This section determines the pressure that brings the density of Ti2Sn (P6_3/mmc) to 6.765 g/cm³ within 0.030 g/cm³. The calculations use PBEsol in VASP. We can run the calculation only at 0, 2.5, 5, 7.5 and 10 GPa.

We start the search at 0 GPa, which gives 6.714 g/cm³.

The value so far is too low. Since pressure raises the density, the next run moves to 2.5 GPa, which gives 6.844 g/cm³. The search ends without a setting inside the tolerance. The results for 0 GPa and 2.5 GPa, which are adjacent, bracket the target 6.765 g/cm³. Of these, 0 GPa comes closest and gives 6.714 g/cm³. Interpolating linearly between them yields about 1.0 GPa for the target.